## Adjustment of biaxial strain in the (0001) plane to a target density in SnPbAs2 (R3m)

The target is a density of 5.94 g/cm³ for SnPbAs2 (R3m), with a tolerance of 0.01 g/cm³. The biaxial strain in the (0001) plane is varied between runs, each calculated with PBE+D3(BJ) in Quantum ESPRESSO. At settings other than -1.6, -0.8, 0, +0.8 and +1.6 %, no runs could be done.

A first run is made at 0 %. It gives 5.86 g/cm³.

It is known that stretching a crystal usually lowers its density. With the current value too low, the search therefore moves to -0.8 %, where the result is 5.94 g/cm³. This result is close enough to the target of 5.94 g/cm³, so the search stops here, after two runs in total.